**Search among crystals of space group C2 for a crystal with the wanted longitudinal speed of sound**

Which of 12 crystals of space group C2 has a longitudinal speed of sound of 3.9 km/s, within 0.2 km/s? We calculate the longitudinal speed of sound for one candidate at a time with PET-OMat-S+D3(BJ) in UPET 0.3.1. The table below lists the known mean atomic mass for every candidate.

| candidate | mean atomic mass (u) |
|---|---|
| TiWBi2O8 | 64.80 |
| AlGa3Cd2Se8 | 78.05 |
| Hf3Si3P8 | 61.97 |
| Si3Ge3N8 | 29.59 |
| WSnO5 | 54.65 |
| Sc3Ga2InN6 | 39.43 |
| Hg6TeS5 | 124.29 |
| Ga2In3P5 | 63.88 |
| AlGa3Ru2 | 73.05 |
| Si3Sn3N8 | 39.46 |
| Cd2Sn2AsP3 | 78.76 |
| TaNbSb2 | 129.34 |

For crystals of space group C2, earlier results indicate that the mean atomic mass and the longitudinal speed of sound mostly move in opposite directions. The search therefore picks candidates by their mean atomic mass.

We start with AlGa3Ru2, which gives 5.7 km/s. Since the value is too high, the next choice is Hg6TeS5, with a higher mean atomic mass of 124.29 u. The calculation returns 3.0 km/s. This is too low, so the next candidate has a lower mean atomic mass: Cd2Sn2AsP3, at 78.76 u. It gives 4.4 km/s. This concludes the search with no crystal found. The data collected so far, together with the rule that steers the search, require mean atomic mass between 78.76 u and 124.29 u for a crystal at 3.9 km/s. None of the remaining candidates meets this condition. The closest case is that of Cd2Sn2AsP3, at 4.4 km/s, and the search stops after three runs.